To find the biaxial strain in the (100) plane that gives TiVSi4 (F222) a density of 4.456 g/cm³ (within 0.010 g/cm³), we ran a series of PET-OMAD-S calculations in UPET. Keep in mind that the calculations are available at -2, -1, 0, +1 and +2 % and at no other settings.

Run 1 is at +2 % and yields 4.311 g/cm³. At this point the result is too low. It is known that stretching a crystal usually lowers its density. Following that, the next run uses +1 %, and the value there is 4.381 g/cm³. A linear estimate from the last two runs puts the target near -0.1 %. We run at 0 %, the closest available setting, and get 4.450 g/cm³. This is acceptably close to the target of 4.456 g/cm³, so the search is complete.